# Searching for a wanted volume per atom across crystals of three elements

Among 11 crystals of three elements, we look for one whose volume per atom comes to 26.993 Å³, allowing 0.700 Å³ either way. We calculate the volume per atom with r2SCAN+D4 in the unnamed plane-wave code, one crystal at a time.

The table below lists the mean atomic mass of each candidate, which is already known:

```
candidate         mean atomic mass (u)
MgZnF4 (I4_1md)                  27.61
B2PN (Pmn2_1)                    16.65
CuAgBr2 (P-4m2)                  82.81
SrMg2O3 (Immm)                   30.70
H4NF (P6_3mc)                     6.17
Mg6Se5S (P-62m)                  47.73
InAg3O2 (Cmme)                   78.40
Li4AsH (I4_1/a)                  17.28
Al2TeS2 (I4_1md)                 49.14
GaIn3As4 (P-43m)                 89.23
Ga3InTe4 (P3m1)                 104.30
```

Earlier results for crystals of three elements show that those with a higher mean atomic mass mostly have a larger volume per atom as well. We can use this to guide our choice among the candidates.

The first candidate is Mg6Se5S. Its volume per atom comes out as 19.838 Å³. Since the value is too low, a crystal with a higher mean atomic mass is chosen next. This is InAg3O2, with 78.40 u, and it gives 17.967 Å³. With InAg3O2, the value went the wrong way, even though the rule of thumb suggested otherwise. This shows that the mean atomic mass alone does not decide the result. The search goes on. Since the value is too low, a crystal with a higher mean atomic mass is chosen next. This is Ga3InTe4, with 104.30 u, and it gives 31.923 Å³. The last two results define a straight line, and that line meets the target at a mean atomic mass of about 95.15 u. Of the remaining candidates, GaIn3As4, with 89.23 u, is the best match. It gives 26.677 Å³. This matches the target of 26.993 Å³, so this crystal is the one we were looking for. The search took four runs.